Among 15 films that contain indium, the one with a surface energy of 0.83 J/m², within 0.07 J/m², was sought by calculating one candidate after another with PBEsol in Quantum ESPRESSO. Known from earlier work, the mean nearest-neighbour distance of each candidate appears in the table below.

| candidate | crystal structure | film | mean nearest-neighbour distance (Å) |
|---|---|---|---|
| TiIn(110) | P4/mmm | 4.2 Å | 2.8663 |
| YSc2In3N6(100) | C2/m | 9.8 Å | 2.1656 |
| Sc3AlInN5(010) | Imm2 | 9.0 Å | 2.1523 |
| GaIn2AsP2(010) | Imm2 | 18.4 Å | 2.4364 |
| In2Bi(11-20) | P6_3/mmc | 5.4 Å | 3.1678 |
| In2SbP(11-20) | R-3m | 3.9 Å | 2.6087 |
| InTe(101) | I4/mcm | 10.7 Å | 2.8829 |
| In2O3(0001) | R-3c | 4.9 Å | 2.0242 |
| InP(110) | zinc blende | 4.2 Å | 2.4808 |
| Sc2InN3(010) | Immm | 9.1 Å | 2.2100 |
| BaAl2In2(010) | Imm2 | 9.5 Å | 2.9148 |
| AlInCu2O4(10-10) | P-3m1 | 8.0 Å | 1.8791 |
| Li3In2(10-11) | R-3m | 3.9 Å | 2.8842 |
| BaIn4(100) | I4/mmm | 9.9 Å | 3.0983 |
| Sc5InN6(100) | C2/m | 9.5 Å | 2.1191 |

The choice of candidates was guided by a trend seen earlier for films that contain indium: where the mean nearest-neighbour distance is larger, the surface energy is mostly lower.

The first candidate is BaIn4(100), whose surface energy comes out as 0.58 J/m².

Being too low, the result leads to BaAl2In2(010), a candidate with a smaller mean nearest-neighbour distance of 2.9148 Å. Its calculation gives 0.73 J/m².

From a straight line through the last two results, the target should lie at a mean nearest-neighbour distance of about 2.7925 Å. Among the remaining crystals, TiIn(110), at 2.8663 Å, is closest and gives 1.44 J/m².

To bring the value down, the search moves to a larger mean nearest-neighbour distance and takes Li3In2(10-11) (2.8842 Å), which gives 0.79 J/m².

This is the crystal that was sought, and the search ends here.